This section determines the pressure at which TaNbSiC (R3m) has a mean nearest-neighbour distance of 2.3044 Å, to within 0.0010 Å, using r2SCAN calculations in VASP 6.6.1. I could run the calculations only at the following settings: 0, 2.5, 5 and 10 GPa.

The starting point was 0 GPa, where the value came out as 2.3192 Å. The last result was too high, and because pressure usually brings the atoms closer together, the following run used 5 GPa. It returned 2.3040 Å.

This falls within the tolerance, and the search was complete. Between the runs, the value of 2.3044 Å would be met exactly at roughly 4.87 GPa.